Sought: the strain along [001] under uniaxial stress that gives Hf4N3 (I4/mmm) a transverse strain of −0.347 % ± 0.040 %. Method: PET-OMat-S. Program: UPET. Calculations are available only at -1.5, -0.75, +0.75 and +1.5 %.

The search begins at −1.5 % with a result of 0.366 %.

It is known that a crystal that is stretched in one direction usually shrinks across it. As the value so far is too high, the search continued with +0.75 %. The result was −0.168 %.

The straight line through the previous two results meets the target at roughly +1.50 %, so the next run is at +1.5 %, the closest setting available. It gives −0.336 %.

The deviation from the target −0.347 % is within the tolerance, so the search stops here.